Setting the lattice parameter c of MoP (WC type) by pressure

For MoP (WC type), we look for the pressure that brings the lattice parameter c to 3.187 Å, to within 0.001 Å, using PBE calculations in VASP. Runs can be done only at 0, 2.5, 5 and 10 GPa, and at no other settings.

At 0 GPa, the first result is 3.194 Å.

The value so far is too high. Since pressure usually shortens the lattice parameters, the next run uses 2.5 GPa, which gives 3.187 Å.

That is within tolerance of the target, so the search stops here after two runs.